The question addressed here is which pressure gives Na3Sb (P6_3/mmc) a mean nearest-neighbour distance of 3.097 Å, with a tolerance of 0.004 Å. The answer is obtained from CHGNet 0.3.0 calculations in the chgnet package. The set of admissible settings is restricted to 0, 0.5, 1 and 1.5 GPa.

At 1.5 GPa, the starting point, the calculation returns 3.071 Å. The present value is too low. As pressure usually brings the atoms closer together, the appropriate next setting is 0.5 GPa. The calculation at this setting gives 3.121 Å. On a linear estimate from the last two runs, the target lies near 0.98 GPa. The closest setting available is 1 GPa, and the result there is 3.096 Å. As this lies within the tolerance, the search terminates here.

A complete record of the runs described above, in the order of execution, is given below.

```
pressure (GPa)  mean nearest-neighbour distance (Å)
1.5                                           3.071
0.5                                           3.121
1                                             3.096
```